### Which pressure gives VNi2 (Immm) the wanted Fermi velocity

Runs with PBE in VASP determine at which pressure the Fermi velocity of VNi2 (Immm) equals 3.42 ×10⁵ m/s, within 0.01 ×10⁵ m/s. Our setup supports runs at 0, 1.5, 3 and 4.5 GPa only.

The first run, at 3 GPa, gives 3.39 ×10⁵ m/s.
The value lies below the target. A single run gives no direction, so we try 0 GPa next and obtain 3.33 ×10⁵ m/s.
A straight line through the last two runs reaches the target at about 4.5 GPa. The nearest available setting is 4.5 GPa, which gives 3.42 ×10⁵ m/s.
That is within the tolerance, which ends the search after three runs.

The runs described above appear below in the order in which they were carried out.

```
pressure (GPa)  mean Fermi velocity (×10⁵ m/s)
3                                         3.39
0                                         3.33
4.5                                       3.42
```